We search 10 germanium-doped crystals that contain selenium for one with a change in volume per atom of −1.49 % to within 0.10 %, computing each candidate in turn with r2SCAN+D3(BJ) in VASP. The table lists the distance to the site's neighbours for every candidate, taken from previous calculations.

| candidate | crystal structure | defect | mean distance to neighbours (Å) |
|---|---|---|---|
| Sb2TeSe2 | R-3m | Ge-doped, cell of 35 atoms | 2.8779 |
| Bi4Se3 | R-3m | Ge-doped, cell of 28 atoms | 2.9320 |
| HgSe | P3_221 | Ge-doped, cell of 24 atoms | 2.5382 |
| Al2TeSe | P3m1 | Ge-doped, cell of 32 atoms | 2.5830 |
| BiSbTe2Se | Cm | Ge-doped, cell of 30 atoms | 2.9894 |
| Bi4As2Se3 | P-3m1 | Ge-doped, cell of 36 atoms | 2.9401 |
| Sb2Te2Se | R-3m | Ge-doped, cell of 35 atoms | 2.9712 |
| BiSb3Te5Se | R3m | Ge-doped, cell of 30 atoms | 2.9869 |
| HfSeS | P-3m1 | Ge-doped, cell of 24 atoms | 2.4699 |
| Ga4TeSe2S | P3m1 | Ge-doped, cell of 32 atoms | 2.4840 |

Prior data on germanium-doped crystals that contain selenium link a larger distance to the site's neighbours with a smaller change in volume per atom in most cases. This relation directs the search.

The search begins with Ge-doped Al2TeSe. Its calculated change in volume per atom is 0.52 %. Since the value lies above the target, we choose Ge-doped BiSb3Te5Se, a crystal with a larger distance to the site's neighbours (2.9869 Å). It returns −1.49 %. The search concludes with this crystal, which matches the target.